We search 15 crystals of two elements for one whose density equals 11.53 g/cm³ within 0.60 g/cm³. Each candidate in turn gets a calculation with PBE in VASP.

We start from the mean atomic mass of each candidate, which the table gives:

| candidate | structure | mean atomic mass (u) |
|---|---|---|
| La2O | P4/mmm | 97.94 |
| ReP2 | CdI2 type | 82.72 |
| GaSb | zinc blende | 95.74 |
| Mo2Ge | P6/mmm | 88.18 |
| NbCu2 | cubic Laves | 73.33 |
| Ir4Mo | Pm-3m | 172.97 |
| Be6N | Pm-3m | 9.73 |
| Na3H8 | Fm-3m | 7.00 |
| Ti3Se | Fm-3m | 55.64 |
| BaIr3 | Cu3Au type | 178.50 |
| CaSn4 | Pm-3m | 102.98 |
| YbB | CsCl type | 91.93 |
| Os3N | Cu3Au type | 146.17 |
| WTe | NiAs type | 155.72 |
| Sc3Mo | Cu3Au type | 57.70 |

Among crystals of two elements, a higher mean atomic mass mostly goes with a higher density, as earlier results show. The search uses this to choose its candidates. We begin with ReP2 and obtain 9.69 g/cm³. This is too low, so the next candidate has a higher mean atomic mass: CaSn4, with 102.98 u. It gives 4.52 g/cm³. The value for CaSn4 moves the wrong way. Clearly the mean atomic mass is not all that counts. A higher mean atomic mass should raise the value, so we try BaIr3 (178.50 u) and find 15.49 g/cm³. A straight line through the last two results puts the target at a mean atomic mass of about 151.24 u. Among the crystals left, WTe comes nearest with 155.72 u, and it gives 11.81 g/cm³. That matches the target of 11.53 g/cm³, and the search stops after four runs.